A screen of crystals of space group R3m for a target effective hole mass

The question here is which of 10 crystals of space group R3m has an effective hole mass of 1.08 mₑ to within 0.03 mₑ. We calculate the effective hole mass candidate by candidate with LDA, using GPAW 26.7.0. All structures were taken from an earlier relaxation with PBE+D3(BJ). For reference, the table below lists the minimum direct gap of each candidate, taken from earlier calculations.

```
candidate  minimum direct gap (eV)
LiYNCl                       3.372
Zn2PI                        0.671
SnPbP2                       0.558
GaInS2                       0.718
BiAsTeSe2                    0.348
WSeS                         1.802
MoSe2                        1.522
LuCuH2F2                     1.761
LuAgH2F2                     2.477
CdSnS2                       0.659
```

For crystals of space group R3m, earlier results indicate that the effective hole mass is mostly larger where the minimum direct gap is larger. We rely on this when choosing candidates.

1. For GaInS2, the first candidate, we obtain 0.25 mₑ.
2. The value lies below the target, so we move to LuAgH2F2, whose larger minimum direct gap of 2.477 eV should help. It gives 0.50 mₑ.
3. Being below the target, this calls for a candidate with a larger minimum direct gap. LiYNCl, at 3.372 eV, gives 1.74 mₑ.

In short, the search comes up empty. Judging by the results so far and the rule we followed, the wanted crystal should have a minimum direct gap between 2.477 eV and 3.372 eV, but the candidates not yet computed all lie outside this range. The closest value we obtained was 0.50 mₑ, for LuAgH2F2.